## Search among crystals that contain lead for a target volume per atom

This section records a search among 14 crystals that contain lead for one with a volume per atom of 23.06 Å³, within 0.70 Å³. Each candidate was calculated in turn with optB88-vdW in VASP 6.6.1. For all candidates, the mean atomic mass was known beforehand. It is listed here.

\begin{tabular}{lrr}
\hline
candidate & structure & mean atomic mass (u) \\
\hline
PbSeO & P2\_13 & 100.7 \\
PbB2C2 & I4/mcm & 50.6 \\
CdPbCl4 & P4/mmm & 76.9 \\
Pb2NCl & R-3m & 116.0 \\
Pb2Bi2O7 & Fd-3m & 85.9 \\
Rh3Pb2S2 & R-3m & 112.5 \\
PbSe & rock salt & 143.1 \\
PbZrO3 & cubic perovskite & 69.3 \\
HgPb2SeS2 & P-3m1 & 126.3 \\
HfPbO3 & cubic perovskite & 86.7 \\
PbC5 & P3m1 & 44.5 \\
MgPb3 & Cu3Au type & 161.5 \\
PbO2 & Pbcn & 79.7 \\
Cs2SnPbCl6 & P4/mmm & 80.4 \\
\hline
\end{tabular}

Among crystals that contain lead, earlier results show that those with a higher mean atomic mass mostly have a larger volume per atom. I used this to guide the choice.

1. The first candidate is PbB2C2, and its volume per atom comes out as 12.41 Å³.
2. Too low, so I looked for a higher mean atomic mass and took PbSeO (100.7 u). The result is 20.30 Å³.
3. A straight line through the last two results puts the target at a mean atomic mass of about 118.2 u. Of the remaining candidates, Pb2NCl comes closest (116.0 u), and it gives 22.81 Å³.

This crystal is the one I was looking for.